For Sn3Se5S (R3), the biaxial strain in the (0001) plane is sought at which its band gap comes to 0.458 eV, within 0.010 eV, by means of PBE+D3(BJ) calculations performed with GPAW 26.7.0. Calculations are available only at -1.5, -0.75, 0, +0.75 and +1.5 %, so the answer can be given only in terms of these settings.

The first run, at +0.75 %, gives 0.409 eV.

This value is below the target, and to find out which way to proceed a second run is made at 0 %, which gives 0.462 eV.

This lies within the tolerance of the target, and the search therefore ends here.